I looked for the share of Ti replaced by Hf that brings the longitudinal speed of sound of TiB2 (P6/mmm) to 7.33 km/s, within 0.20 km/s, using PBEsol in Quantum ESPRESSO. Runs are limited to 0, 33.3, 66.7 and 100 %, and no other settings are available.

The first run, at 33.3 %, gives 9.30 km/s.

The value is above the target, but a single run doesn't show the direction. A second run at 100 % gives 7.30 km/s. Good enough, as it's inside the tolerance, and the search ends there.